### Screening crystals of space group R3m for a target mean nearest-neighbour distance

Among 9 crystals of space group R3m, one with a mean nearest-neighbour distance of 2.238 Å, within 0.030 Å, is sought. Calculations use rev-vdW-DF2 in VASP, one candidate per run. Candidates and their mean atomic mass, known beforehand:

```
candidate	mean atomic mass (u)
MgSn3O4	56
Ti4GeC2	41
B2TeC	40
ZnSn3O4	61
SnBiSbSe4	109
HgPb3Te4	167
AlSe	53
Sc2Ge3Se6	71
MnGa2S4	46
```

The choice is guided by earlier results for crystals of space group R3m: where the mean atomic mass is higher, the mean nearest-neighbour distance is mostly larger as well. The search starts with MnGa2S4: mean nearest-neighbour distance is 2.325 Å. To bring the value down, B2TeC (mean atomic mass 40 u, so lower) is tried: 1.794 Å. To raise the value, Ti4GeC2 (mean atomic mass 41 u, so higher) is tried: 2.221 Å. With this result inside the tolerance, this crystal is the answer. The search ends.